## Finding the biaxial strain in the (0001) plane that gives Si6SnC7 (R3m) a target minimum direct gap

We search for the biaxial strain in the (0001) plane that sets the minimum direct gap of Si6SnC7 (R3m) to 2.247 eV within 0.010 eV. Each run uses PBEsol in VASP. Calculations are available only at 0, +1, +2 and +3 %.

We begin with +1 %, which gives 2.275 eV. This is above the target. We probe a second setting, +2 %, to find the trend. The result is 2.321 eV.

A linear estimate from the last two runs points to about +0.4 %. We run the closest available setting, 0 %. This yields 2.214 eV. The closest result, 2.275 eV, comes from +1 %. It still lies outside the tolerance. The target of 2.247 eV lies between the results of the neighbouring settings 0 % and +1 %. A linear interpolation between them gives about +0.5 %. No setting therefore satisfies the target.